For ZrTi3O8 (C2/m), the question is which share of Ti replaced by Hf gives a formation energy of -3.443 eV/atom, within 0.030 eV/atom. Calculations with MACE-MPA-0, run in MACE, are used to answer it. Keep in mind that runs exist only for 0, 33.3, 66.7 and 100 %, so the answer must be one of these settings.

At 0 %, the starting point, the result is -3.234 eV/atom. The search began at one boundary of the settings, where the value proved too high. Moving to the only side left, it tries 66.7 % and finds -3.497 eV/atom. The runs at 0 % and 66.7 % lie on either side of the target. At 33.3 %, between them, the value is -3.363 eV/atom. For this case no setting is good enough. The target of -3.443 eV/atom lies between the results for 33.3 % and 66.7 %, neighbours in the list of settings, and both miss it by more than the tolerance. 66.7 % comes closest, at -3.497 eV/atom, and a straight line through the two results meets the target at about 53 %.